This entry determines, by PBE calculations in SIESTA, the strain along [0001] under uniaxial stress at which ScNbCS (R3m) attains a Fermi velocity of 3.283 ×10⁵ m/s within 0.010 ×10⁵ m/s. The structures used here had been relaxed beforehand with r2SCAN, not with the method of the calculations themselves. The available settings are limited to -2.4, -1.6, -0.8 and 0 %. No other settings can be run.

The first run, at -2.4 %, gives 3.371 ×10⁵ m/s.

I began at an extreme setting, and the value came out too high. That leaves the settings on a single side, and of these I take -0.8 % next. The result is 3.207 ×10⁵ m/s.

On a straight line through the last two runs the target lies at about -1.54 %, so I go to -1.6 %, the nearest setting on offer. It gives 3.290 ×10⁵ m/s.

This meets the target of 3.283 ×10⁵ m/s within the tolerance, so no further run is needed.